Finding the strain along [110] under uniaxial stress that gives ScRu (CsCl type) the wanted volume per atom

Problem: at which strain along [110] under uniaxial stress does the volume per atom of ScRu (CsCl type) reach 15.962 Å³, to within 0.020 Å³? We answer this with PBEsol calculations in the unnamed code. Keep in mind that calculations are available only at -3, -1.5, 0, +1.5 and +3 %, so the answer has to be one of these settings.

We start at 0 % and obtain 15.879 Å³. So far the result is too low. Recall that stretching a crystal usually gives it more volume. Following that, we try +3 % next and obtain 16.041 Å³. Drawing a straight line through the last two results, we expect the target at about +1.5 %. The nearest setting we can use is +1.5 %, and it gives 15.958 Å³. The result lies within the tolerance, and we are done.